Locating a crystal with a given transverse speed of sound among crystals of space group P3m1

Which of 10 crystals of space group P3m1 has a transverse speed of sound of 2.015 km/s, within 0.050 km/s? This is found by calculations with SevenNet-0 in SevenNet 0.13.0, one candidate at a time.

The table below gives the known mean atomic mass of every candidate.

```
candidate	mean atomic mass (u)
GaAlN2	31
HfCdN2	80
FeNiPt	103
Al6Sb5As	70
InBPN	43
AlGa2Sb3	89
CdCu3S4	54
Cd3HgSeS3	89
Ti2CuAg	67
TiNbCrN3	39
```

It has been found for crystals of space group P3m1 that, where the mean atomic mass is higher, the transverse speed of sound is mostly lower. This guides the search.

For InBPN, taken first, a transverse speed of sound of 2.438 km/s is found. The result is too high. A higher mean atomic mass is therefore sought. Ti2CuAg is chosen (67 u), and it gives 1.585 km/s. A linear estimate points to a mean atomic mass of about 55 u. Among the remaining crystals, CdCu3S4 is closest (54 u). For it, 1.693 km/s is found. The search ends without a match. From the results so far and the search rule, the wanted crystal should have a mean atomic mass between 43 u and 54 u. No untried candidate falls in this range. The closest result was obtained for CdCu3S4, at 1.693 km/s.